Here we search for the biaxial strain in the (001) plane that gives Na2IBr (P4/mmm) a density of 3.41 g/cm³, within 0.01 g/cm³. Each run is a calculation with PET-OMat-S in UPET 0.3.1. Only the settings -1.5, -1, -0.5 and 0 % can be used for the runs, so we have to pick from this list.

The first run, at 0 %, gives 3.33 g/cm³. Our result is too low, so we need to move the setting. We know that stretching a crystal usually lowers its density. That points us to -0.5 %, which gives 3.36 g/cm³. Following a straight line through the last two runs, the target should be at about -1.33 %. So we try -1.5 %, the nearest available setting, and get 3.41 g/cm³. This falls within the tolerance, so the search is finished.

For an overview, the following table collects all the runs in the order they were carried out.

```
strain (%)  density (g/cm³)
0                      3.33
-0.5                   3.36
-1.5                   3.41
```